# Finding the biaxial strain in the (0001) plane that gives AlGaIn2P4 (R3m) the wanted volume per atom

The goal is a volume per atom of 23.175 Å³, within 0.050 Å³, for AlGaIn2P4 (R3m). The setting to adjust is the biaxial strain in the (0001) plane, and each run uses PET-OMAD-S in UPET. The settings that can be run are -1.6, -0.8, 0, +0.8 and +1.6 %, and nothing in between.

At 0 %, the first run gives 22.794 Å³. So far the result is too low, and it is known that stretching a crystal usually gives it more volume. The search therefore continues with +0.8 % and obtains 23.055 Å³.

Right direction, but not far enough yet. A run at +1.6 % gives 23.314 Å³. Since 23.175 Å³ lies between the results for the adjacent settings +0.8 % and +1.6 %, and neither is within the tolerance, no available setting fits. The best we can report is +0.8 %, giving 23.055 Å³. Linear interpolation between the two suggests about +1.17 %.